Among 11 crystals of space group Pmmm that contain oxygen, which one has a density of 9.1 g/cm³, within 0.1 g/cm³? We calculate the density one candidate at a time with r2SCAN in VASP 6.6.1.

For every candidate the mean atomic mass is already known, and here it is:

\begin{tabular}{lr}
\hline
candidate & mean atomic mass (u) \\
\hline
SiGe3O8 & 31.16 \\
BaSrTiNbO6 & 46.17 \\
Ti2TaIrO8 & 49.74 \\
Ti2NbVO8 & 30.63 \\
MgZnHg2O4 & 69.36 \\
W3GeO8 & 62.68 \\
ZrGeO4 & 37.98 \\
HfTi2TaO8 & 48.60 \\
Ta2NbWO8 & 63.89 \\
KNaTaNbO6 & 43.19 \\
BaSrCeSnO6 & 57.98 \\
\hline
\end{tabular}

Among earlier results for crystals of space group Pmmm that contain oxygen, those with a higher mean atomic mass mostly have a higher density, so that is what guides the choice here. Beginning with BaSrTiNbO6, we get a density of 5.9 g/cm³. Since that is too low, MgZnHg2O4, with a higher mean atomic mass of 69.36 u, is next. Result: 9.2 g/cm³. So the search stops here, since this crystal is the one we were after, found after two runs.